We want to find the biaxial strain in the (001) plane at which the volume per atom of ZrHfO4 (I4_1/a) reaches 11.03 Å³, within 0.02 Å³. We answer this with calculations using PBEsol in SIESTA. The runs are limited to -1, -0.5, 0, +0.5 and +1 %.

We begin with a run at +0.5 %. It gives 11.12 Å³. It is known that stretching a crystal usually gives it more volume. The current value is too high, so the next setting was 0 %. This run gave 11.03 Å³. That is close enough to the target of 11.03 Å³. The search stops here.